We look for the pressure that brings the mean nearest-neighbour distance of NbVC2 (P-6m2) to 2.1558 Å, to within 0.0020 Å, with PET-OMat-S calculations run in UPET. The available settings are 0, 5, 10 and 15 GPa, and no others.

A first calculation at 0 GPa yields 2.1674 Å.

So far the result is too high, and pressure usually brings the atoms closer together. The search therefore moves to 5 GPa and obtains 2.1552 Å. That meets the target 2.1558 Å within the tolerance. Search complete after two runs.